Setting the maximum atomic spin moment of CrS2 (Fd-3m) by varying the biaxial strain in the (001) plane

The task is to find the biaxial strain in the (001) plane at which CrS2 (Fd-3m) has a maximum atomic spin moment of 2.073 μB, to within 0.004 μB. Each run uses PBEsol in Quantum ESPRESSO. Runs can only be done at -3, -1.5, 0, +1.5 and +3 %. Nothing in between is available.

The first run, at 0 %, gives 2.061 μB. With the value too low and no trend from one run, the next calculation at +3 % gives 2.089 μB. From a linear estimate through the last two points, the target lies near +1.3 %. The closest available setting, +1.5 %, yields 2.076 μB. That is close enough to the target of 2.073 μB, so the search stops here after three runs.